# Finding the share of W replaced by Mo for a set formation energy in WSe3 (P4/ncc)

Here, PBE+D3(BJ) calculations in GPAW locate the share of W replaced by Mo that gives WSe3 (P4/ncc) a formation energy of -0.0505 eV/atom to within 0.0050 eV/atom. Runs are possible at 0, 25, 50, 75 and 100 % only.

The first run, at 100 %, gives -0.1261 eV/atom.

The opening run takes the outermost setting and falls short of the target. No setting lies further out, so the next candidate is 75 %. It gives -0.1006 eV/atom.

A straight line through the two latest results meets the target near 26 %. The closest available setting is 25 %, which gives -0.0491 eV/atom.

With this result inside the tolerance, the search concludes after three runs.